The question addressed was which of 13 crystals that contain sulfur attains a band gap of 4.27 eV, within 0.10 eV. The band gap was calculated successively for single candidates, using GLLB-SC with GPAW. Prior to these calculations, the structures were relaxed with PBEsol.

The table below gives the previously known mean atomic mass of each candidate.

| candidate | mean atomic mass (u) |
|---|---|
| ZnS (zinc blende) | 48.72 |
| Al2S3 (R-3c) | 30.03 |
| Mg2Zn4Te3S3 (P3m1) | 65.76 |
| Mg4Te2SeS (Pm) | 57.93 |
| LiGaS2 (Pmn2_1) | 35.20 |
| ZnCd2HgS4 (P-4m2) | 77.38 |
| Al2In2SeS3 (Pm) | 57.34 |
| Mg3Hg3Se2S4 (Cm) | 80.07 |
| Pb3SeS2 (I4/mmm) | 127.45 |
| MgHgS2 (P3m1) | 72.25 |
| Mg2ZnCdS4 (Pm) | 44.33 |
| Cd3Se2S (Cm) | 87.87 |
| Zn4Be2Se3S3 (Cm) | 51.05 |

The selection is guided by earlier results for crystals that contain sulfur, in which a higher mean atomic mass mostly went with a smaller band gap. For ZnS, calculated first, the result was 3.74 eV. The value falls short of the target. Accordingly, LiGaS2, whose mean atomic mass is lower at 35.20 u, was calculated next and yielded 2.99 eV. The result for LiGaS2 moved away from the target, contrary to the rule of thumb. The mean atomic mass is therefore not the only factor, and the search was continued. A result below the target was obtained, so Al2S3 was selected, having a lower mean atomic mass of 30.03 u. The calculation gave 4.31 eV. This crystal is therefore the one that was sought, and the search is ended.